Wanted is the pressure at which the density of MgVAsO6 (Cm) comes to 4.367 g/cm³, give or take 0.020 g/cm³. The answer comes from calculations with PBEsol in Quantum ESPRESSO. Results can be obtained at 0, 1.5, 3 and 4.5 GPa only.

The search begins at 0 GPa, which gives 3.622 g/cm³. So far the value is too low. It is known that pressure raises the density. This points to 1.5 GPa as the next setting. The result is 4.261 g/cm³.

The value moved the right way but is still short of the target. Going on to 4.5 GPa gives 4.363 g/cm³. This lies within the tolerance. The search ends after three runs.